This section looks at the maximum zone-centre phonon frequency without LO shift of LiGe2BiO6 (P4/mmm). We look for the pressure where it equals 972.30 cm⁻¹, within 5.00 cm⁻¹. All runs use r2SCAN in the unnamed code. The runs are limited to 0, 3, 6, 9 and 12 GPa.

We begin with a run at 0 GPa. It gives 881.52 cm⁻¹. The search started at one end of the range, and the result was too low. That leaves only the settings on one side. I chose 3 GPa for the next run. The result was 906.22 cm⁻¹. The last two runs give a linear estimate of about 11.0 GPa. The nearest available setting is 12 GPa. It gives 972.82 cm⁻¹. This is within the tolerance, and the search is finished.

The table below lists all runs in the order they were made.

| pressure (GPa) | max. phonon at Γ, no LO shift (cm⁻¹) |
|---|---|
| 0 | 881.52 |
| 3 | 906.22 |
| 12 | 972.82 |